Here is the question. Which of these 8 crystals that contain lithium has a maximum zone-centre phonon frequency without LO shift of 446.4 cm⁻¹, within 5.0 cm⁻¹? We calculate the maximum zone-centre phonon frequency without LO shift one candidate at a time, with LDA in SIESTA. For each candidate, the mean atomic mass is already known. Here it is:

| candidate | structure | mean atomic mass (u) |
|---|---|---|
| Na2Li2TeSe | R3m | 44.41 |
| Li2CdPb | Heusler | 83.37 |
| LiAl2Pd | Heusler | 41.83 |
| Li2MgO2 | P-3m1 | 14.04 |
| LiAl2Pt | Heusler | 64.00 |
| LiIn3P2Te2 | P-4m2 | 83.57 |
| LiGa | Fd-3m | 38.33 |
| LiAu8 | I4/mmm | 175.86 |

Earlier results give us a hint for crystals that contain lithium. Those with a higher mean atomic mass mostly have a lower maximum zone-centre phonon frequency without LO shift. We let this guide the choice.

Take Li2MgO2 first. It gives 628.7 cm⁻¹. The value is above the target. Next comes a crystal with a higher mean atomic mass: LiIn3P2Te2, at 83.57 u. Its result is 378.0 cm⁻¹. Use the last two results for a linear estimate. It gives a mean atomic mass near 64.60 u. The best match left is LiAl2Pt, at 64.00 u, which gives 443.7 cm⁻¹. That is close enough to the target. This crystal is the one, and it took three runs to find.